SevenNet-l3i5 calculations in SevenNet 0.13.0 are used to find the biaxial strain in the (0001) plane that gives SiGe15 (P3m1) a density of 4.979 g/cm³. A result within 0.009 g/cm³ counts as a match. Only -1, 0, +1 and +2 % can be used as settings.

The first run, at 0 %, gives 4.918 g/cm³. A value that is too low calls for a change of setting. It is known that stretching a crystal usually lowers its density. This points to -1 %. With -1 %, the value is 4.979 g/cm³. The result meets the target within the tolerance. No further runs are needed.